Problem: which of 10 crystals that contain gallium has a band gap of 2.14 eV within 0.08 eV? The band gap is calculated one candidate at a time with AM05 in VASP. Structures: relaxed with PBE prior to these calculations. The mean atomic mass of each candidate, known beforehand, is given in the table.

```
candidate	structure	mean atomic mass (u)
AlGa2As3	Cm	65.2
GaAs	NiAs type	72.3
AlGa5P6	Cm	46.8
Ga2O3	C2/m	37.5
ScGaN2	P3m1	35.7
AlGa2N3	P6_3mc	34.7
Mn6GaAuC2	P4/mmm	62.0
GaAgSeS	I2_12_12_1	72.2
Li2GaInO4	P-6m2	32.8
Al2Ga3InN6	Cm	38.5
```

For crystals that contain gallium, earlier results indicate that the band gap is mostly smaller where the mean atomic mass is higher. The search uses this as a guide. Starting with AlGa2As3, the calculated band gap is 0.48 eV. The result falls short of the target. The next candidate has a lower mean atomic mass: ScGaN2 (35.7 u), giving 2.09 eV. This crystal is the one sought, and the search ends after two runs.